Question: which of the 10 crystals of space group P3m1 has a mean nearest-neighbour distance of 2.1577 Å, within 0.0200 Å? The mean nearest-neighbour distance is calculated with PBEsol in GPAW, one candidate at a time. Already available for all candidates is the mean atomic mass:

| candidate | mean atomic mass (u) |
|---|---|
| HfGeSnC | 95 |
| PdPtTe2Se2 | 119 |
| ScAlN2 | 25 |
| Cd6TeSe3S2 | 92 |
| CoAuSn2 | 123 |
| MgCdTe2 | 98 |
| MnCoMo2Ge2 | 75 |
| In4Sb2AsP | 101 |
| VGaGeC | 51 |
| Co2Pt3Ru2Si2Ge2 | 101 |

In earlier results for crystals of space group P3m1, the mean nearest-neighbour distance is mostly larger where the mean atomic mass is higher. This is used to select among the candidates. The first candidate is Cd6TeSe3S2. Its mean nearest-neighbour distance: 2.5920 Å. Too high, so a crystal with a lower mean atomic mass is next: VGaGeC, with mean atomic mass 51 u. It gives 2.1084 Å. Below the target, so the choice moves to a higher mean atomic mass. MnCoMo2Ge2 (75 u) gives 2.5040 Å. After three runs, the search ends without a match. The results and the search rule place the required mean atomic mass between 51 u and 75 u, and none of the untried candidates falls in that range. The nearest value obtained is VGaGeC's, 2.1084 Å.